This search looks for a volume per atom of 22.11 Å³, within 0.60 Å³, among 15 crystals of two elements, calculating one candidate at a time with CHGNet 0.3.0 in the chgnet package. The mean atomic mass is already known for every candidate:

```
candidate    structure  mean atomic mass (u)
NiS                R3m                 45.38
NiSb2             Pnnm                100.74
ZnO           P4_2/mnm                 40.69
MnB2            P6/mmm                 25.52
AlAs         NiAs type                 50.95
NaC           I4_1/acd                 17.50
SiGe              Pmma                 50.36
WO3             P4/nmm                 57.96
TiAg            P4/nmm                 77.87
TlF        zinc blende                111.69
MgPd3       Cu3Au type                 85.89
BaSi2         I4_1/amd                 64.50
MnGa            P4/mmm                 62.33
AlNi         CsCl type                 42.84
GdSn3       Cu3Au type                128.34
```

The choice draws on earlier results for crystals of two elements: there, a higher mean atomic mass usually comes with a larger volume per atom.

The first run, on MgPd3, yields 15.69 Å³. Below the target. Next is TlF, whose mean atomic mass is higher at 111.69 u, giving 30.02 Å³. Linear estimate: a mean atomic mass of about 97.45 u. Nearest remaining candidate: NiSb2, at 100.74 u, giving 21.63 Å³. This crystal fits the target, and no further candidates are needed.